**The strain along [110] under uniaxial stress that gives SiO2 (rutile) a chosen transverse strain**

This entry records a search for the strain along [110] under uniaxial stress at which SiO2 (rutile) attains a transverse strain of -0.37 % to within 0.04 %, using BKS in LAMMPS 22 Jul 2025. For this question the available runs cover -2, -1, +1 and +2 % only.

The first run, at +1 %, gives -0.20 %. So far the result is too high. It is known that a crystal that is stretched in one direction usually shrinks across it, so +2 % is the natural next step, and it gives -0.38 %. The value is close enough to the target of -0.37 %, which ends the search after two runs. By interpolation, a setting of about +1.94 % would give exactly -0.37 %.